# Matching a target mean nearest-neighbour distance within crystals of space group Cm

Among 14 crystals of space group Cm, we look for a mean nearest-neighbour distance of 2.55 Å, within 0.02 Å, by computing one candidate at a time with PBEsol in VASP.

The candidates and their known mean atomic mass are as follows.

| candidate | mean atomic mass (u) |
|---|---|
| GaIn5SbAs5 | 95.0 |
| YGa2N3 | 45.1 |
| Si2Sn5C3 | 68.6 |
| HfSn3O8 | 55.2 |
| Sc2AlGaN4 | 30.3 |
| CdNiTe2 | 106.6 |
| Au2HgSiTeSe3 | 123.4 |
| In7SbAs2P4 | 85.7 |
| NaLi2TaSe3S | 60.8 |
| Sc2Zn2AlInO8 | 35.0 |
| TaNb4VC2N4 | 57.0 |
| ZrHf4W3C8 | 90.8 |
| Nb3Si4Ge2C5 | 42.6 |
| In2Sn2Se5 | 95.8 |

In earlier results for crystals of space group Cm, crystals with a higher mean atomic mass mostly show a larger mean nearest-neighbour distance. The search relies on this trend.

The search begins with YGa2N3, which yields 1.99 Å. The result lies below the target, which points to CdNiTe2 with its higher mean atomic mass of 106.6 u. It yields 2.54 Å. The crystal thus meets the target of 2.55 Å, and no further candidate is needed.